We look for a heat capacity at 300 K of 21.24 J/(K·mol of atoms), within 0.10 J/(K·mol of atoms), among 13 crystals that contain iron. Each candidate is calculated in turn with PET-OMAD-S in UPET. The table below gives the known mean atomic mass of each candidate.

| candidate | structure | mean atomic mass (u) |
|---|---|---|
| Nb2FeRuSb2 | P-4m2 | 97.71 |
| Nb2Fe2SbAs | P-4m2 | 82.36 |
| NbVFe2Sb2 | P-4m2 | 83.18 |
| Ti2Fe | I4/mcm | 50.53 |
| Mn3Fe | Cu3Au type | 55.16 |
| NbFeBi | half-Heusler | 119.24 |
| Nb3VFe4Sb4 | P-43m | 86.67 |
| FeAsS | P2_1/c | 54.28 |
| FeS2 | Pnnm | 39.99 |
| FeS2 | Pa-3 | 39.99 |
| BaFe2As2 | I4/mmm | 79.77 |
| VAlFe2 | Heusler | 47.40 |
| FeSi | P2_13 | 41.97 |

For crystals that contain iron, earlier results suggest that mean atomic mass and heat capacity at 300 K rise together: a higher mean atomic mass usually means a higher heat capacity at 300 K. This is how the candidates are chosen.

The search begins with Nb2Fe2SbAs, whose heat capacity at 300 K is 23.12 J/(K·mol of atoms). The result is too high. We move to a crystal with a lower mean atomic mass, FeSi (41.97 u), which gives 21.20 J/(K·mol of atoms). That matches the target 21.24 J/(K·mol of atoms) within the tolerance, and the search ends after two runs.